Finding the shear strain between [001] and [010] that gives Si3GeC4 (Cm) a chosen band gap

For Si3GeC4 (Cm), the band gap should reach 2.037 eV, within 0.020 eV. The task is to find the shear strain between [001] and [010] at which this happens. Each run is an AM05 calculation in VASP 6.6.1. The calculations can only be done at 0, +1.5, +3 and +4.5 %.

I started at 0 %. This gives 2.165 eV. A value above the target at the end of the range leaves only one direction open. The run with +3 % comes next and gives 2.027 eV. This meets the target of 2.037 eV. The answer is +3 %, with 2.027 eV. It took two runs in total.